Which of 15 crystals of space group Pmmm has a density of 4.888 g/cm³, to within 0.300 g/cm³? We calculate the density for one candidate at a time, using PBEsol in VASP.

For each candidate we already know the mean atomic mass, as shown in the following table.

| candidate | mean atomic mass (u) |
|---|---|
| BaCaTiNbO6 | 41.42 |
| Cr3TlB4 | 50.45 |
| Sc2ZrAs2Se2 | 69.85 |
| SiGeSn2S8 | 49.55 |
| YAl3N4 | 28.23 |
| Ni3Pd | 70.62 |
| Al3CuPtRh | 73.75 |
| TiNbAl2 | 48.68 |
| MnFeNi3Pd3 | 75.77 |
| ZnFeNi2 | 59.65 |
| InSnBrO3 | 60.24 |
| FeNi2Pt | 92.08 |
| HfSiSn2O8 | 47.67 |
| ScTaH2 | 56.98 |
| HfTa3Si4 | 104.21 |

Earlier results for crystals of space group Pmmm show that those with a higher mean atomic mass mostly have a higher density, and we use this to guide the choice among the candidates.

The first candidate is Ni3Pd, and its density comes out as 10.175 g/cm³.

Since the result is too high, we choose YAl3N4, whose mean atomic mass of 28.23 u is lower. The calculation gives 4.676 g/cm³.

With this result the search ends, since the crystal matches the target of 4.888 g/cm³.